Among 11 films with (11-20) faces, we search for one with a surface energy of 0.93 J/m² within 0.09 J/m², calculating each candidate separately with PET-MAD-S 1.6 in UPET. Earlier calculations provide the mean nearest-neighbour distance of each candidate, as listed below.

| candidate | crystal structure | film | mean nearest-neighbour distance (Å) |
|---|---|---|---|
| Al4AsP3(11-20) | R3m | 9.8 Å | 2.35 |
| VSiC2(11-20) | P3m1 | 4.7 Å | 1.84 |
| ZnCd3Se4(11-20) | P3m1 | 8.4 Å | 2.53 |
| Sn2Pb3SeS4(11-20) | R3m | 8.5 Å | 2.68 |
| TlAuP2(11-20) | R3m | 8.1 Å | 2.40 |
| CsMgCl3(11-20) | P6_3/mmc | 14.9 Å | 2.68 |
| ScAl2P3(11-20) | P-6m2 | 5.4 Å | 2.42 |
| K2Be2AsP(11-20) | P-6m2 | 3.8 Å | 2.40 |
| GaInBiSb(11-20) | R3m | 6.8 Å | 2.73 |
| Cr2CO(11-20) | P-6m2 | 5.4 Å | 1.92 |
| Zr2CN(11-20) | R-3m | 8.2 Å | 2.21 |

For films with (11-20) faces, earlier results show that a larger mean nearest-neighbour distance mostly goes with a lower surface energy, and the choice of candidates followed this trend.

We start with CsMgCl3(11-20), which gives a surface energy of 0.20 J/m². The value lies below the target. The next candidate, ZnCd3Se4(11-20), has a smaller mean nearest-neighbour distance of 2.53 Å and gives 0.30 J/m². Since the value is too low, the next candidate is Al4AsP3(11-20), with a smaller mean nearest-neighbour distance of 2.35 Å. Its result is 0.95 J/m². This is within the tolerance, and the search ended after three runs with this crystal.